# Finding the biaxial strain in the (001) plane at which Zr2Ag (I4/mmm) reaches a target c-axis product of resistivity and mean free path

I looked for the biaxial strain in the (001) plane that brings the c-axis product of resistivity and mean free path of Zr2Ag (I4/mmm) to 15.1 ×10⁻¹⁶ Ω m², within 0.1 ×10⁻¹⁶ Ω m², using PBEsol in Quantum ESPRESSO 7.5 and trying one setting after another. The settings open to us are -0.75, 0, +0.75 and +1.5 %, and no other values can be run.

At 0 %, the first calculation came out at 12.7 ×10⁻¹⁶ Ω m².

This was below the target, but with only one run I could not tell which direction to take, so I tried -0.75 % next and got 12.1 ×10⁻¹⁶ Ω m².

Moving to the other side, to +0.75 %, was the next step, since the last one had gone the wrong way. The result there was 13.5 ×10⁻¹⁶ Ω m².

This was in the right direction but still short, so I continued to +1.5 % and got 15.0 ×10⁻¹⁶ Ω m².

Since this lies within the tolerance, the search was complete after four runs.